Calculations with Stillinger-Weber in LAMMPS are used to find, among 11 crystals of four elements, one whose mean nearest-neighbour distance is 2.402 Å within 0.010 Å. Candidates are taken one at a time. For every candidate, the mean atomic mass is known in advance:

\begin{tabular}{lrr}
\hline
candidate & structure & mean atomic mass (u) \\
\hline
CdHg3Te3Se & Cm & 147.0 \\
ZnHg2TeS2 & Imm2 & 109.7 \\
ZnCd2TeS2 & Imm2 & 80.3 \\
Cd5HgTe5Se & Cm & 123.3 \\
Zn4CdSe2S3 & R3m & 62.8 \\
Zn3CdHg2Te6 & Cm & 122.9 \\
Zn4HgTeSe4 & Imm2 & 90.6 \\
Hg5TeSe3S & Imm2 & 140.0 \\
ZnCd3Se2S2 & Cm & 78.1 \\
Zn3CdHg4Te8 & Cm & 133.2 \\
Zn2CdHgS4 & R3m & 71.5 \\
\hline
\end{tabular}

In earlier results for crystals of four elements, a larger mean nearest-neighbour distance was mostly found where the mean atomic mass was higher. This relation, limited to crystals of four elements, is used to select candidates. The first calculation, for ZnCd2TeS2, yields 2.508 Å. Too high, so the search moves to a lower mean atomic mass. Zn4CdSe2S3, at 62.8 u, yields 2.398 Å. Being within the tolerance, this crystal satisfies the search, and no further candidates are examined.